# The biaxial strain in the (0001) plane that gives GeSb2Te4 (R3m) a chosen strain normal to the plane

Runs with r2SCAN+rVV10 in the unnamed plane-wave code determine the biaxial strain in the (0001) plane at which GeSb2Te4 (R3m) has a strain normal to the plane of -1.7 %, within 0.2 %. Only the settings -2, -1, +1 and +2 % are available for this search.

Starting at +1 %, the calculation gives -0.9 %.

So far the result is too high, and a crystal that is stretched in a plane usually gets thinner across it. The next run therefore uses +2 % and yields -1.7 %.

With this result inside the tolerance, the search concludes after two runs.